The aim was to find the strain along [010] under uniaxial stress at which the volume per atom of GaIn2Te2Se (Immm) reached 25.758 Å³, within 0.050 Å³. This was determined by calculations with PBEsol in VASP 6.6.1. Only the settings -3, -1.5, 0, +1.5 and +3 % were accessible to the calculations.

The first run, at 0 %, gave 26.239 Å³.

The current value was too high, and because stretching a crystal usually gives it more volume, the search turned to the side this implied. At -3 % the result was 25.785 Å³. As this was within the tolerance, the search stopped at that point.